### Finding the pressure that gives KLuS2 (R-3m) the lattice parameter c we want

The question here is at which pressure the lattice parameter c of KLuS2 (R-3m) reaches 21.90 Å, within 0.02 Å. We'll answer it with PBE calculations in VASP 6.6.1. We can only run it at 0, 0.5, 1 and 2 GPa, so those are the settings to pick from.

At 0 GPa, the result is 22.07 Å. The value so far is too high, and we know that pressure usually shortens the lattice parameters. That points us to 0.5 GPa, which gives 21.97 Å. If you draw a straight line through the last two points, it reaches the target near 0.85 GPa. So we go to 1 GPa, the closest available, and get 21.89 Å. That's within the tolerance of the target, so we can stop here.